### Crystals that contain barium: screening by mean nearest-neighbour distance

This entry searches 8 crystals that contain barium for a mean nearest-neighbour distance of 2.0477 Å within 0.0010 Å. Each candidate is calculated in turn with RPBE in the unnamed code.

For every candidate the mean atomic mass is available beforehand:

| candidate | mean atomic mass (u) |
|---|---|
| BaSrHfTiO6 (F-43m) | 54.7 |
| Ba2ZnMoO6 (Fm-3m) | 53.2 |
| Ba2CoMoO6 (Fm-3m) | 52.6 |
| BaCaHfTiO6 (F-43m) | 50.0 |
| BaHfTiSnO6 (F-43m) | 57.8 |
| Ba2FeMoO6 (Fm-3m) | 52.2 |
| BaTiO3 (R3m) | 46.6 |
| Ba2MnMoO6 (I4/mmm) | 52.2 |

Among crystals that contain barium, a higher mean atomic mass has mostly gone with a larger mean nearest-neighbour distance in earlier results. The choice of the next candidate relies on this, within crystals that contain barium only. Ba2CoMoO6 comes first and gives 2.1649 Å. Too high: the search moves to a lower mean atomic mass, choosing BaTiO3 (46.6 u). The result is 2.0482 Å. The search stops here, since this crystal meets the target. Total: two runs.